### A target Fermi velocity among crystals of space group P-6m2

Which of 8 crystals of space group P-6m2 reaches a Fermi velocity of 6.9 ×10⁵ m/s, within 0.2 ×10⁵ m/s? PBE calculations in SIESTA 5.4.2 test one candidate at a time. Earlier calculations give the mean nearest-neighbour distance of each candidate:

```
candidate  mean nearest-neighbour distance (Å)
ZrTaN2                                  2.2386
TiTaN2                                  2.1749
AlIn3                                   3.1579
SrCdSi                                  2.9033
Ag2BiSb                                 2.8843
HfTaN2                                  2.2319
AgPd2Sn                                 2.7418
TaVC2                                   2.1415
```

Earlier results for crystals of space group P-6m2 show that a larger mean nearest-neighbour distance mostly goes with a higher Fermi velocity, which guides the choice.

ZrTaN2 comes first. Its Fermi velocity is 4.5 ×10⁵ m/s. The result is too low. Next comes AgPd2Sn, whose mean nearest-neighbour distance is larger (2.7418 Å). It gives 6.8 ×10⁵ m/s. This crystal is the one the search was looking for.